Crystals that contain gallium: matching a target minimum direct gap

Which of 10 crystals that contain gallium has a minimum direct gap of 0.958 eV, within 0.050 eV? Each candidate is calculated in turn. The calculations use r2SCAN in GPAW. Each candidate already has a calculated formation energy. The values are as follows.

| candidate | structure | formation energy (eV/atom) |
|---|---|---|
| AlGa2In3As6 | Cm | -0.434 |
| Al2Ga3Sb5 | C2 | -0.258 |
| Al2GaInS6 | P-6m2 | -0.724 |
| Li2Ga2TeS3 | C2 | -1.066 |
| SrGaSiH | P3m1 | -0.495 |
| YGa7P8 | P3m1 | -0.547 |
| YGaN2 | P3m1 | -0.985 |
| Al2GaAsP2 | Imm2 | -0.638 |
| AgGaS2 | P-4m2 | -0.613 |
| Al3Ga3SbAs5 | Cm | -0.474 |

The candidates are crystals that contain gallium. For such crystals that contain gallium, earlier results link a higher formation energy with a smaller minimum direct gap in most cases. The choice relies on this link. AlGa2In3As6 is calculated first. Its minimum direct gap is 0.483 eV. The result is below the target. So a crystal with a lower formation energy comes next: Al2GaAsP2, at -0.638 eV/atom. It yields 1.937 eV. Linear estimate: the target lies at a formation energy of about -0.501 eV/atom. Among those left, SrGaSiH is closest, with -0.495 eV/atom. It gives 1.512 eV. The result is above the target. So a crystal with a higher formation energy comes next: Al3Ga3SbAs5, at -0.474 eV/atom. It yields 0.960 eV. The match is found. The search ends here, after four runs.